## Screening crystals that contain antimony for a set volume per atom

We have 13 crystals that contain antimony and want one with a volume per atom of 28.5 Å³, give or take 0.5 Å³. Each candidate gets its own TPSS calculation in VASP 6.6.1.

For each candidate, the table lists the mean atomic mass, which is known beforehand.

```json
[
  {"candidate": "GaSb (zinc blende)", "mean atomic mass (u)": 95.74},
  {"candidate": "K2GeSnSb2 (P3m1)", "mean atomic mass (u)": 85.51},
  {"candidate": "GaInSb2 (R3m)", "mean atomic mass (u)": 107.02},
  {"candidate": "Al6SbP5 (P3m1)", "mean atomic mass (u)": 36.54},
  {"candidate": "AlInSbAs (P-4m2)", "mean atomic mass (u)": 84.62},
  {"candidate": "KIn2SbC (P4mm)", "mean atomic mass (u)": 80.50},
  {"candidate": "Al3SbP2 (Imm2)", "mean atomic mass (u)": 44.11},
  {"candidate": "BiSb (rock salt)", "mean atomic mass (u)": 165.37},
  {"candidate": "Cs3SbAsCl9 (P3m1)", "mean atomic mass (u)": 65.32},
  {"candidate": "TiRuSb2O6 (C2/m)", "mean atomic mass (u)": 48.85},
  {"candidate": "In2SbAs (P-4m2)", "mean atomic mass (u)": 106.58},
  {"candidate": "In4Sb3N (P-43m)", "mean atomic mass (u)": 104.82},
  {"candidate": "InAlSb2 (R3m)", "mean atomic mass (u)": 96.33}
]
```

Earlier results for crystals that contain antimony show that those with a higher mean atomic mass mostly have a larger volume per atom as well. This trend guides the choice of candidates.

For GaSb, the first candidate, the calculation returns 29.4 Å³. That is too high, so we pick a crystal with a lower mean atomic mass: AlInSbAs, with 84.62 u. It gives 29.3 Å³. Too high. We turn to KIn2SbC, whose mean atomic mass is lower at 80.50 u, and obtain 28.7 Å³. The result meets the target of 28.5 Å³, so this crystal is the answer.